Among 10 crystals of space group P6_3/mmc, a crystal with a Debye temperature of 425.9 K within 20.0 K is sought. The candidates are calculated one after another with PBEsol in the unnamed plane-wave code. For each candidate, the mean nearest-neighbour distance obtained in earlier calculations is given in the table below.

| candidate | mean nearest-neighbour distance (Å) |
|---|---|
| RbBiTe2 | 3.26 |
| ZnMoN2 | 2.12 |
| V4SiC3 | 2.09 |
| ThPt3 | 2.84 |
| Zr2RuN | 2.39 |
| Nb2Al3Pt | 2.61 |
| Nb2Al3Ni | 2.55 |
| Ta2Al3Pt | 2.62 |
| V2InN | 2.22 |
| TiAg3 | 2.84 |

Earlier results for crystals of space group P6_3/mmc show that those with a larger mean nearest-neighbour distance mostly have a lower Debye temperature. This trend was used to guide the choice of candidates. The first crystal examined is V2InN, and its Debye temperature is 497.0 K. The value is too high, and Zr2RuN, having a larger mean nearest-neighbour distance of 2.39 Å, is therefore examined. It gives 433.2 K. This crystal meets the target within the tolerance and is thus the one being looked for.